# Finding the strain along [0001] under uniaxial stress at which Nb2WCN2 (P3m1) reaches a given volume per atom

In this exercise, the strain along [0001] under uniaxial stress is varied until the volume per atom of Nb2WCN2 (P3m1) equals 10.96 Å³ within 0.01 Å³. The values are calculated with PBE using VASP 6.6.1. Only the settings -1.6, -0.8, 0, +0.8 and +1.6 % may be used for runs. Intermediate values are not accessible.

A first calculation at 0 % gives a value of 10.84 Å³. Because stretching a crystal usually gives it more volume, a result that is too low tells us on which side of the current setting to look. The next run uses +0.8 % and yields 10.90 Å³. A linear estimate from the last two results places the target near +1.60 %. We therefore run at +1.6 %, the nearest setting available, and obtain 10.96 Å³. This lies within the tolerance of the target, and the search ends here after three runs.